## Finding the strain along [010] under uniaxial stress that gives NaLaTi2O6 (P4/mmm) the wanted density

For NaLaTi2O6 (P4/mmm), I'm looking for the strain along [010] under uniaxial stress that gives a density of 4.932 g/cm³ ± 0.007 g/cm³, using SevenNet-0 in SevenNet 0.13.0. The runs are limited to the following settings: -2.4, -1.2, 0, +1.2 and +2.4 %.

Starting at -2.4 % gives 4.954 g/cm³. The value so far is too high. Since stretching a crystal usually lowers its density, the next run goes to 0 %, which gives 4.906 g/cm³. A linear estimate gives about -1.3 %. The closest available setting is -1.2 %, with 4.929 g/cm³. This one is inside the tolerance, and the search ends with three runs.